### Choice of a crystal with a prescribed maximum atomic spin moment from crystals of three elements

To find which of 11 crystals of three elements has a maximum atomic spin moment of 1.423 μB within 0.040 μB, I calculated the candidates one by one using VASP 6.6.1 at the r2SCAN+rVV10 level. Before these calculations, I relaxed the crystal structures with PBE+D3(BJ). I list below the density of states near the Fermi level of the candidates, as known from earlier calculations.

```
candidate  structure  DOS within 0.2 eV of the Fermi level (states/eV per atom)
NbFeS4         P-6m2                                                      0.596
VBiSe4          P3m1                                                      0.767
VSnTe4         P-3m1                                                      0.589
TiPS3            R-3                                                      0.244
Hf2MoS6         C2/m                                                      0.255
V2TeSe3         P3m1                                                      0.476
VSeS            P3m1                                                      0.351
VSbSe4          P3m1                                                      0.598
VSnSe4          C2/m                                                      0.548
VPt2Se6         C2/m                                                      0.346
VSnSe4          P3m1                                                      0.431
```

Earlier results show a tendency among crystals of three elements: a higher density of states near the Fermi level mostly goes with a larger maximum atomic spin moment. This served as a guide for the choice.

A first calculation for VSbSe4 gave 1.515 μB. The value was too high. VSnSe4 (C2/m) has a lower density of states near the Fermi level (0.548 states/eV per atom) and gave 1.437 μB. That places the crystal within the tolerance, and the search among the candidates ended there.